## Which share of S replaced by O brings the volume per atom of Zn2AlAgS4 (I-42m) to its target value

At what share of S replaced by O does the volume per atom of Zn2AlAgS4 (I-42m) come to 12.379 Å³, within 0.400 Å³? To answer this, we ran calculations with r2SCAN in the unnamed plane-wave code at a sequence of settings. The set of settings we were able to run comprises 0, 25, 50, 75 and 100 % and nothing else.

The first run, at 25 %, gave 18.019 Å³. The result lay too high. To learn which way to move, we ran a second calculation at 0 %, giving 20.376 Å³. Drawing a straight line through the two most recent results puts the target near 85 %. We therefore chose 75 %, which is as close as the settings allow, and found 13.819 Å³. From a linear estimate based on the last two runs we expected the target at about 91 %, so we ran at 100 %, the closest setting available, and obtained 12.113 Å³. Since this is within the tolerance, the search was complete.